For TaVO5 (Pm), what pressure gives a lattice parameter b of 3.57 Å within 0.01 Å? Calculations with PET-MAD-S 1.6, done in UPET 0.3.1, will tell us. Only a fixed set of settings is available for the runs, namely 0, 1.5, 3 and 4.5 GPa.

A first run at 0 GPa returns 3.63 Å. The result so far is too high. Since pressure usually shortens the lattice parameters, the next setting should lie on the side that corrects this, so we ran 1.5 GPa, which gave 3.61 Å.

From a linear estimate based on the last two runs, about 4.5 GPa should reach the target. The closest setting available is 4.5 GPa, giving 3.57 Å. This meets the target within the tolerance, and the search stops here. All together, three runs were made.

For reference, all of these runs are collected in the following table, in the order they were carried out.

```
pressure (GPa)  b (Å)
0                3.63
1.5              3.61
4.5              3.57
```